Which pressure puts the density of In3CuAg2Au9 (P3m1) at 13.53 g/cm³, allowing 0.05 g/cm³ either way? Runs with PBE in VASP 6.6.1 provide the answer. Runs were possible at a fixed set of values, namely 0, 2, 4, 6 and 8 GPa.

The search begins at 0 GPa, which gives 12.79 g/cm³.

The result is too low. Basic physics says that pressure raises the density. This makes 2 GPa the sensible next setting. It returns 13.06 g/cm³.

A linear estimate from the last two runs puts the target near 5.5 GPa. We run at 6 GPa, the nearest setting. The result is 13.54 g/cm³.

This meets the target closely enough, and the search ends.